From 10 crystals of space group Pm-3m that contain nitrogen, a crystal with a lattice parameter a of 4.99 Å, within 0.04 Å, was sought. Each candidate was calculated individually with LDA in GPAW.

The table below lists the mean atomic mass, known in advance for each candidate.

| candidate | mean atomic mass (u) |
|---|---|
| Ca3BiN | 68.6 |
| Mn3GaN | 49.7 |
| HfTa3CN3 | 96.9 |
| HfTi3CN3 | 47.0 |
| GaCo3N | 52.1 |
| HfNb3CN3 | 63.9 |
| Sc3InN | 52.7 |
| Sc3AlN4 | 27.2 |
| Zr4PN3 | 54.7 |
| Sr3AsN | 70.4 |

Earlier results for crystals of space group Pm-3m that contain nitrogen showed that those with a higher mean atomic mass mostly had a larger lattice parameter a. This guided the choice of candidates.

The search began with Zr4PN3, which gave 4.71 Å. The next candidate, Ca3BiN, was chosen for its higher mean atomic mass of 68.6 u, because the previous value was too low. It gave 4.79 Å. Since the value fell short of the target, the next candidate had a higher mean atomic mass. This was Sr3AsN (70.4 u), which gave 4.99 Å. The search was concluded with Sr3AsN, which yielded 4.99 Å after three runs.